## Searching over pressure for a target lattice parameter a in V3GeN (Cmcm)

For V3GeN (Cmcm), we look for the pressure that gives a lattice parameter a of 3.024 Å (within 0.002 Å). Calculations with r2SCAN in the unnamed code will tell us. The answer must come from the settings we can actually run. Those are 0, 2.5, 5, 7.5 and 10 GPa, and only those.

The first run is at 10 GPa. It gives 2.985 Å. We are too low at the moment. Recall that pressure usually shortens the lattice parameters. This points us to 5 GPa, which gives 3.004 Å. A linear estimate gives about −0.3 GPa. We pick 0 GPa, the closest available setting. The run gives 3.025 Å. That is within the tolerance, so the search ends.